To find the pressure at which CoSi2 (fluorite) attains a volume per atom of 12.234 Å³, within 0.040 Å³, we performed a series of r2SCAN calculations with VASP. Since runs are possible only at 0, 5, 10 and 15 GPa, the answer is restricted to these values.

We began at 10 GPa, where the calculation yields 11.945 Å³.

It is known that pressure lowers the volume per atom. As the current result was too low, this pointed to 0 GPa as the next setting, and the run there gave 12.502 Å³.

A straight line through the last two results reaches the target at about 4.8 GPa. The nearest available setting is 5 GPa, which gives 12.208 Å³.

The result is thus within the tolerance, and the search concluded after three runs in total.